# Finding the pressure that gives Ta5NbC6 (P-6) the wanted mean nearest-neighbour distance

Our question is this: which pressure brings the mean nearest-neighbour distance of Ta5NbC6 (P-6) to 2.1357 Å, to within 0.0006 Å? To find out, we run calculations with MACE-MPA-0 in MACE 0.3.16. Only the settings 0, 1.5, 3 and 6 GPa can be used for the runs, so we have to pick from this list.

At 0 GPa, the first calculation gives 2.1484 Å. So far the value is too high. Here some physics helps: pressure usually brings the atoms closer together. Following that, we try 3 GPa and get 2.1419 Å. A straight line through the last two runs reaches the target at about 5.9 GPa. The nearest setting available is 6 GPa, and it gives 2.1359 Å. That is close enough to the target of 2.1357 Å, so the search stops here after three runs.